Runs with PBE in VASP determine at which pressure the mean nearest-neighbour distance of ScSn2BiO6 (Imm2) comes to 2.076 Å, within 0.001 Å. The available settings are limited to 0, 2, 4 and 6 GPa.

Starting at 0 GPa gives 2.091 Å.

The value so far is too high. Since pressure usually brings the atoms closer together, the next run uses 4 GPa, which gives 2.076 Å.

This meets the target within the tolerance. The search ends after two runs.